Matching a target volume per atom within a set of crystals that contain copper

The question here is which of 12 crystals that contain copper has a volume per atom of 23.59 Å³, within 0.50 Å³, where the volume per atom is calculated with MACE-MPA-0 in MACE one candidate at a time.

Each candidate's mean atomic mass is known in advance, as shown in the following table.

| candidate | mean atomic mass (u) |
|---|---|
| SrCu2B2O6 (I4/mcm) | 30.21 |
| Mn2Cu2SbAs (P4mm) | 72.27 |
| NiCuSn2 (P-3m1) | 89.91 |
| CuSnSb2 (Heusler) | 106.44 |
| Al8Cu3Ir (C2) | 49.89 |
| Cu2AgSn (P2_1/m) | 88.42 |
| GaCuHg2Se3S (Cm) | 100.43 |
| Ca3Cu3SbAsP (P-6) | 59.84 |
| TaAlCuAg (F-43m) | 94.84 |
| GaCuO2 (R-3m) | 41.32 |
| K2CuSbBr6 (Fm-3m) | 74.29 |
| Cu5Sn (R32) | 72.74 |

Since earlier results for crystals that contain copper show that those with a higher mean atomic mass mostly have a larger volume per atom, we let the mean atomic mass guide which candidate comes next.

1. The first candidate is NiCuSn2, and its volume per atom comes out as 18.38 Å³.
2. Below target. A candidate with a higher mean atomic mass is taken: CuSnSb2, mean atomic mass = 106.44 u, giving 23.85 Å³.

This crystal meets the tolerance, and the search closes after two runs.